# A target formation energy among crystals that contain molybdenum

One at a time, 10 crystals that contain molybdenum are calculated with SevenNet-0 in SevenNet 0.13.0 until one gives a formation energy of -0.526 eV/atom within 0.020 eV/atom. As a starting point, the table below gives the mean nearest-neighbour distance of each candidate from earlier calculations.

| candidate | mean nearest-neighbour distance (Å) |
|---|---|
| AlRhMo (Pmmm) | 2.555 |
| TiMoGe (R3m) | 2.595 |
| Co4RuMo3 (C2) | 2.399 |
| TiMoC (R3m) | 2.107 |
| HfMoC2 (P-3m1) | 2.260 |
| Hf2TiMoSi8 (P2) | 2.575 |
| CuMo (R-3m) | 2.677 |
| ZrMoN2 (P4/nmm) | 2.142 |
| Co3Ni5Mo4Sn4 (P-43m) | 2.652 |
| ZrHfW2Mo2 (Imm2) | 2.839 |

Guided by earlier results for crystals that contain molybdenum, in which a larger mean nearest-neighbour distance mostly accompanies a higher formation energy, the search picks candidates accordingly.

The first candidate, TiMoGe, gives a formation energy of -0.120 eV/atom. A smaller mean nearest-neighbour distance is needed, and HfMoC2 (2.260 Å) is calculated next, returning -0.321 eV/atom. Next is TiMoC, whose mean nearest-neighbour distance of 2.107 Å is smaller. Its result is -0.538 eV/atom. The result matches the target of -0.526 eV/atom, so this crystal is the one sought.